Tuning the density of VAl3 (I4/mmm) by biaxial strain in the (001) plane

For VAl3 (I4/mmm), the biaxial strain in the (001) plane is varied until the density is 3.753 g/cm³ within 0.010 g/cm³. All runs use PBEsol in VASP. No settings other than 0, +1.2, +2.4 and +3.6 % are available for runs.

The search starts at 0 %, with a result of 3.797 g/cm³.

The value so far is too high. Since stretching a crystal usually lowers its density, the next run uses +1.2 %, which gives 3.724 g/cm³. The search ends without a match. The results for 0 % and +1.2 %, which are neighbours, bracket 3.753 g/cm³, yet both fall outside the tolerance. The closest is +1.2 % at 3.724 g/cm³, and linear interpolation puts the target near +0.7 %.